## Mg7ZnO8 (P2/m): finding the pressure that gives the wanted minimum direct gap

We calculate the minimum direct gap of Mg7ZnO8 (P2/m) with PBE0@PBE in GPAW 26.7.0 at several values of the pressure, and stop when it reaches 6.45 eV within 0.01 eV. The crystal structures come from an earlier relaxation with PBE. At present the workflow accepts just the settings 0, 1.5, 3 and 4.5 GPa.

At 0 GPa, the first calculation yields 6.20 eV. Because the first run starts at the end of the available range and falls short of the target, the search continues only on the remaining side. Setting 3 GPa follows and yields 6.37 eV.

A linear estimate from the last two runs puts the target near 4.4 GPa. We run the nearest available setting, 4.5 GPa, and get 6.45 eV. The search ends here: 4.5 GPa gives 6.45 eV, which meets the target.